Finding a crystal with a given volume per atom among crystals of space group P-4m2 that contain selenium

We searched 15 crystals of space group P-4m2 that contain selenium for one with a volume per atom of 25.718 Å³, within 0.500 Å³. Each candidate was calculated in turn with r2SCAN in the unnamed plane-wave code.

The table gives the mean atomic mass, known beforehand for all candidates.

| candidate | mean atomic mass (u) |
|---|---|
| Cd2TeSe | 107.8 |
| InAgSe2 | 95.2 |
| Al3CuP2Se2 | 45.5 |
| InCuSe2 | 84.1 |
| Ga3CuAs2Se2 | 72.6 |
| ZnCdSe2 | 83.9 |
| Ga3AuAs2Se2 | 89.2 |
| Sr2CdSe2F2 | 69.1 |
| ZrHfSe4 | 97.6 |
| Cd4Te3Se | 113.9 |
| Zr2HfTiSe8 | 86.7 |
| Be2TeSe | 56.1 |
| AlAgSe2 | 73.2 |
| HfTiSe4 | 90.4 |
| Hg2TeSe | 151.9 |

Earlier results for crystals of space group P-4m2 that contain selenium show that those with a higher mean atomic mass mostly have a larger volume per atom. We used this to guide the choice. We began with Hg2TeSe, which gives 32.479 Å³. The value is too high. The next candidate, Cd4Te3Se, has a lower mean atomic mass of 113.9 u and gives 33.560 Å³. With Cd4Te3Se, the value moved away from the target. The mean atomic mass is therefore not all that matters, and we continued the search. To lower the result, we chose Sr2CdSe2F2, whose mean atomic mass is lower (69.1 u). This gives 22.287 Å³. A linear estimate places the target near a mean atomic mass of 82.7 u. The closest remaining candidate is ZnCdSe2, with 83.9 u, which gives 25.639 Å³. This is the crystal that was sought.